## The pressure that brings Mo (bcc) to the wanted mean nearest-neighbour distance

You want to know what pressure brings the mean nearest-neighbour distance of Mo (bcc) to 2.724 Å, give or take 0.001 Å. I find out with r2SCAN in GPAW. Keep in mind that the setup allows 0, 2, 4, 6 and 8 GPa and nothing else.

The first run, at 0 GPa, gives 2.731 Å. So far the value comes out too high. I choose 4 GPa next because pressure usually brings the atoms closer together, and it gives 2.717 Å. Drawing a straight line through the last two results, I expect the target near 2.0 GPa. I run the nearest available setting, 2 GPa, and get 2.724 Å. This meets the target 2.724 Å within the tolerance, so no further runs are needed.